Search among crystals of two elements for a given elastic constant C12

Calculations with rVV10 in the unnamed code, one candidate at a time, look for an elastic constant C12 of 90.38 GPa within 3.00 GPa among 11 crystals of two elements.

The volume per atom of the candidates, from earlier calculations:

| candidate | structure | volume per atom (Å³) |
|---|---|---|
| TiCu | NiAs type | 16.550 |
| PdTe2 | Pa-3 | 25.859 |
| ReTe2 | P6_3/mmc | 27.305 |
| NiSe2 | P6_3mc | 19.527 |
| MgAu | CsCl type | 18.309 |
| BP | R3m | 16.700 |
| BN | P-6m2 | 9.086 |
| SiO2 | CdI2 type | 9.690 |
| MoS2 | P6_3/mmc | 18.533 |
| ThC | rock salt | 19.605 |
| CdI2 | R-3m | 36.546 |

Among crystals of two elements, those with a larger volume per atom have mostly had a lower elastic constant C12 in earlier results, which guides the search.

For BN, the first candidate, elastic constant C12 is 190.59 GPa.

Above the target, so a larger volume per atom is tried next. ReTe2, at 27.305 Å³, gives 72.89 GPa.

By a straight line through the last two results, the target lies near a volume per atom of 24.598 Å³. PdTe2, at 25.859 Å³, comes nearest and gives 55.33 GPa.

Against the rule of thumb, the result for PdTe2 moved away from the target. Volume per atom alone does not decide it. Search continues. Since the target is undershot, the next candidate is ThC, whose volume per atom is smaller at 19.605 Å³, and it returns 89.91 GPa.

Close enough to 90.38 GPa, so this is the crystal sought.